**Which of the crystals that contain indium has the Young's modulus I am after**

Target: a Young's modulus of 110.30 GPa, within 6.00 GPa, among 9 crystals that contain indium. Calculations are SevenNet-l3i5 in SevenNet, one candidate per run.

From earlier calculations I already have the formation energy of each candidate:

```
candidate       structure  formation energy (eV/atom)
TaNb3In2Ge4Sb2       I4mm                      -0.162
Sc4Al2GaInN8         Cmmm                      -1.167
In3SbAs2             P3m1                      -0.178
YSc3AlInAs6          Pmm2                      -0.903
Zn2Al2GaInO8         C2/m                      -2.095
YScInN3              P3m1                      -1.125
ZnIn4CdO8           F-43m                      -1.483
YSc4Al2InN8            Pm                      -1.355
InB4Sb5                Cm                       0.396
```

I go by a trend among crystals that contain indium: a higher formation energy usually comes with a lower Young's modulus.

Starting with InB4Sb5, I get a Young's modulus of 91.36 GPa. The result is below the target, so I picked TaNb3In2Ge4Sb2, with a lower formation energy of -0.162 eV/atom. Result: 107.14 GPa. Good enough: this crystal meets the target, and it took two runs.